# Adjusting strain along [1-100] under uniaxial stress to reach a chosen density in MoN (WC type)

Task: find the strain along [1-100] under uniaxial stress at which the density of MoN (WC type) reached 9.35 g/cm³, within 0.01 g/cm³. Calculations were run with LDA in CP2K 2026.2. Only the settings -2, -1, 0, +1 and +2 % were available for runs.

The series began at 0 %, with a result of 9.31 g/cm³. The value so far was too low. Since stretching a crystal usually lowers its density, the next run used −1 %, on the side this pointed to, and gave 9.36 g/cm³. The search ended here, since the result was inside the tolerance. Total: two runs. Interpolating between runs, exactly 9.35 g/cm³ would have been reached at about −0.80 %.